W3O8 (Cmmm): share of W replaced by Nb required for a given density

For W3O8 (Cmmm), the density is to be brought to 6.1 g/cm³, within 0.2 g/cm³, by choice of share of W replaced by Nb. Each run is a calculation with PET-OMat-S in UPET. Only the following settings are available for calculation: 0, 33.3, 66.7 and 100 %.

A first calculation at 0 % returns 8.4 g/cm³.

The first run used a setting at one end of the range, and its value was too high. Only settings on one side remain, so the next run uses 66.7 %. It gives 6.1 g/cm³. This meets the target: at 66.7 %, the value is 6.1 g/cm³. The search took two runs.